### ZnS (wurtzite): the biaxial strain in the (10-10) plane that gives a chosen minimum direct gap

This search looks for the biaxial strain in the (10-10) plane that gives ZnS (wurtzite) a minimum direct gap of 2.06 eV, within 0.01 eV. All runs use PBEsol in VASP. The available settings are -0.75, 0, +0.75 and +1.5 %. No others can be run.

The search starts at 0 %, which gives 2.15 eV.

The value lies above the target. A second run at +1.5 % should show the direction. It gives 1.97 eV.

By a straight line through the last two results, the target lies near +0.75 %. +0.75 % is the closest setting available. It yields 2.06 eV.

This is close enough. The search is complete after three runs.